At which strain along [0001] under uniaxial stress does the band gap of ScAlInN3 (P3m1) reach 1.389 eV, give or take 0.006 eV? Calculations with r2SCAN in VASP can answer that. The possible settings are -2.4, -1.2, 0, +1.2 and +2.4 %. Runs at other values are not an option.

A first calculation at 0 % yields 1.332 eV.

The value is below the target, and it is not yet clear which way the setting should change. At +2.4 % the result is 1.214 eV.

A linear estimate from the last two runs points to about -1.2 %. The nearest setting we can use is -1.2 %, and it gives 1.374 eV.

The step was in the right direction but too short, so we go on to -2.4 % and get 1.405 eV.

No setting hits the target. The target of 1.389 eV lies between the results for -2.4 % and -1.2 %, two neighbouring settings, yet neither comes within the tolerance. The closest is -1.2 %, at 1.374 eV. A straight line between the two results would reach the target at about -1.8 %.

For reference, here are all the runs, in the order they were carried out.

| strain (%) | band gap (eV) |
|---|---|
| 0 | 1.332 |
| 2.4 | 1.214 |
| -1.2 | 1.374 |
| -2.4 | 1.405 |